**Matching a wanted Fermi velocity among crystals that contain palladium**

The question is which of 12 crystals that contain palladium has a Fermi velocity of 8.6 ×10⁵ m/s, within 0.3 ×10⁵ m/s. The Fermi velocity is calculated with PBEsol in SIESTA, for one candidate at a time. Earlier calculations give the volume per atom for every candidate. They are listed below.

```json
[
  {"candidate": "InCuPd", "structure": "P3m1", "volume per atom (Å³)": 15.538},
  {"candidate": "CoPdSe2", "structure": "R-3m", "volume per atom (Å³)": 17.598},
  {"candidate": "NbPd3", "structure": "I4/mmm", "volume per atom (Å³)": 14.966},
  {"candidate": "PdPtSi", "structure": "I-4m2", "volume per atom (Å³)": 15.158},
  {"candidate": "Ni3Pd", "structure": "Cu3Au type", "volume per atom (Å³)": 11.525},
  {"candidate": "NiCuPdSb", "structure": "Pmmm", "volume per atom (Å³)": 14.273},
  {"candidate": "Ni3Pd", "structure": "Pmmm", "volume per atom (Å³)": 11.525},
  {"candidate": "MgPd3", "structure": "Cu3Au type", "volume per atom (Å³)": 14.938},
  {"candidate": "MgInPd2", "structure": "Heusler", "volume per atom (Å³)": 16.551},
  {"candidate": "CoPd", "structure": "R-3m", "volume per atom (Å³)": 12.751},
  {"candidate": "Cd3Pd", "structure": "Cu3Au type", "volume per atom (Å³)": 18.123},
  {"candidate": "PdTe", "structure": "zinc blende", "volume per atom (Å³)": 26.906}
]
```

The choice is guided by earlier results. For crystals that contain palladium, those with a larger volume per atom mostly show a higher Fermi velocity.

First, MgInPd2 is calculated. The result is 9.8 ×10⁵ m/s.

The value is too high. So the search moves to a smaller volume per atom. The next candidate is NbPd3 (14.966 Å³), which gives 4.6 ×10⁵ m/s.

By a linear estimate, the target needs a volume per atom of about 16.185 Å³. Among the remaining crystals, InCuPd is closest (15.538 Å³). It gives 8.4 ×10⁵ m/s.

This crystal is the one sought. The search took three runs.